Here is a search problem. For ZnS (wurtzite), at which pressure does the bulk modulus come to 96 GPa within 3 GPa? The runs use PBEsol in Quantum ESPRESSO. For this exercise, a calculation can be done at 0, 4, 8 and 16 GPa, but not in between or beyond these values.

As a starting point we take 16 GPa, which gives 145 GPa. We began at one end of the range and got a value above the target. The search can only continue in one direction now. Trying 8 GPa gives 113 GPa.

A straight line through the last two runs reaches the target at about 3.8 GPa. The nearest available setting is 4 GPa, and it gives 97 GPa. We are within the tolerance now, and the search stops.